To find the strain along [001] under uniaxial stress at which Al3Co2Ag2 (Cm) has a uniaxial stress of -1.927 GPa (within 0.200 GPa), calculations were run with PET-OMat-S using UPET. Calculations exist at -2, -1, +1 and +2 %. Settings in between were not run.

Starting at +1 %, the calculation gives 0.919 GPa. We know that more stretching needs more tensile stress. With the value so far too high, the next run is placed at -2 %. It gives -1.921 GPa. That lies close enough to the target of -1.927 GPa, so no further runs are needed.